Which of these 11 films with (110) faces has an electron affinity of 1.3 eV, within 0.1 eV? The electron affinity is calculated with HSE06@PBE in GPAW, one candidate at a time. The crystal structures were relaxed with PBEsol before these calculations. From earlier calculations, the candidates have the following values of band gap.

```
candidate       crystal structure                    film  band gap (eV)
AlSb(110)             zinc blende                  19.6 Å           1.18
Pb5TeS4(110)                 I4/m                   6.7 Å           1.30
LiCl(110)               rock salt                   9.0 Å           6.27
AgGaS2(110)                 I-42d                  12.0 Å           2.75
AlGaInAs3(110)             C222_1                  16.5 Å           0.77
Zr3Hf2O10(110)                  –  7 Å, Hf at the surface           5.25
NaBr(110)               rock salt                   8.4 Å           4.83
Na4H3F(110)                P4/mmm                   9.5 Å           4.26
HfSnS4(110)                  Imma                   7.7 Å           1.82
ZrO2(110)                I4_1/amd                   5.6 Å           5.82
BN(110)               zinc blende                   6.4 Å           3.74
```

In earlier results for films with (110) faces, the ones with a larger band gap mostly had a smaller electron affinity. This serves as a guide for the search. The search starts with AlSb(110), which gives 4.0 eV. Too high. Moving to a larger band gap, the next choice is Zr3Hf2O10(110) (5.25 eV), which yields 2.0 eV. That is too high, so the next candidate has a larger band gap: LiCl(110), with 6.27 eV. It gives 1.3 eV. This crystal is within the tolerance, and the search is complete.